Adjustment of share of B replaced by Al to set the transverse speed of sound of BAs (zinc blende)

At which share of B replaced by Al does the transverse speed of sound of BAs (zinc blende) come to 3.834 km/s, within 0.080 km/s? Runs with PET-OMat-S in UPET were made to find out. Only the settings 0, 25, 50, 75 and 100 % were available for the runs.

The search began at 100 %, which gave 3.330 km/s. With the first run already at the end of the available settings and its result too low, only one side was left to search. The run at 75 % followed and gave 3.557 km/s. A straight line through the last two runs reached the target at about 44 %. The nearest setting available, 50 %, gave 3.792 km/s. This met the target of 3.834 km/s: at 50 %, the value was 3.792 km/s, after three runs.

The following table lists the runs in the order they were made.

| share replaced (%) | transverse speed of sound (km/s) |
|---|---|
| 100 | 3.330 |
| 75 | 3.557 |
| 50 | 3.792 |